Calculations with r2SCAN, performed in VASP 6.6.1, are used to determine the biaxial strain in the (10-10) plane at which Al3SbAs2 (P3m1) attains a band gap of 0.94 eV, within 0.01 eV. The setting can take only the values 0, +0.5, +1 and +1.5 %, and no others are available for calculation.

At 0 %, the first run yields 1.05 eV. At the limit of the range the value obtained was higher than required. The search therefore moves inward to +1 %, for which the calculation gives 0.94 eV. This satisfies the tolerance. In total the search comprised two runs.